Adjustment of the minimum optical phonon frequency of ZrNbN2 (P-6m2) by strain along [11-20] under uniaxial stress

The question addressed here is what strain along [11-20] under uniaxial stress gives ZrNbN2 (P-6m2) a minimum optical phonon frequency of 147.58 cm⁻¹, within 1.00 cm⁻¹. It is answered by a sequence of PBE calculations in the unnamed plane-wave code. Calculations are available only at the following settings: 0, +1.5, +3 and +4.5 %.

A first calculation at 0 % returns 155.12 cm⁻¹. At the extreme setting used first, the value was too high. This leaves only the settings on one side to be tried. The run at +3 % gives 139.35 cm⁻¹. A linear estimate based on the last two results places the target near +1.4 %. The closest setting that can be used is +1.5 %, and it yields 147.14 cm⁻¹. The result is within the tolerance, so no further run is needed. In total, three runs were made.